Finding the strain along [001] under uniaxial stress that gives ZrHf3O8 (P-42m) the wanted band gap

I want to know at which strain along [001] under uniaxial stress the band gap of ZrHf3O8 (P-42m) comes to 4.38 eV, within 0.02 eV. To find out, I run LDA calculations in VASP 6.6.1. The settings at which I am able to carry out runs are -2, -1, 0, +1 and +2 %.

A run at 0 % comes first, and it yields 4.26 eV. That is too low, and a single run does not tell me which way to go, so I make a second run at +1 %. It gives 4.32 eV. The linear estimate from the last two runs puts the target at about +2.0 %. The nearest setting I can use is +2 %, and there I get 4.38 eV. The result is close enough to the target, so I end the search after three runs.